Which of 14 crystals that contain selenium has a minimum direct gap of 1.20 eV, within 0.05 eV? We calculate the minimum direct gap one candidate at a time with PBE+D3(BJ) in the unnamed plane-wave code.

Earlier calculations give the mean nearest-neighbour distance for every candidate, as the following table shows.

| candidate | mean nearest-neighbour distance (Å) |
|---|---|
| WSeS (P6_3mc) | 2.4515 |
| Al8Te2Se3S3 (P3m1) | 2.4551 |
| GeSn2Se3S3 (P3m1) | 2.5924 |
| In8Te2Se3S3 (P3m1) | 2.6647 |
| GaIn3Te2Se2 (P3m1) | 2.6963 |
| WMoSe3S (P3m1) | 2.4897 |
| WTeSe (P-6m2) | 2.6313 |
| HfPt2Se6 (C2/m) | 2.5473 |
| Ga3InSe4 (P2_1/m) | 2.4896 |
| Hf4PtSe2S8 (Cm) | 2.5113 |
| Al4TeSe2S (P3m1) | 2.4716 |
| SnSeS (C2/m) | 2.6358 |
| SeS2 (C2) | 2.1414 |
| WMo3Se2S6 (Pm) | 2.4203 |

Earlier results for crystals that contain selenium suggest a rule of thumb. If the mean nearest-neighbour distance is larger, the minimum direct gap is mostly smaller, and this steers the search.

Our first calculation, for Ga3InSe4, yields 0.65 eV. This is too low, so we move to a crystal with a smaller mean nearest-neighbour distance: WSeS, with 2.4515 Å. It gives 1.72 eV. Fitting a straight line to the last two results gives about 2.4700 Å for the mean nearest-neighbour distance. The closest candidate left is Al4TeSe2S (2.4716 Å), which yields 1.35 eV. This search finds no match. Going by the results and the rule that guides the search, the wanted mean nearest-neighbour distance lies between 2.4716 Å and 2.4896 Å. None of the candidates we have not yet tried fall in that window. The best result remains Al4TeSe2S's, at 1.35 eV.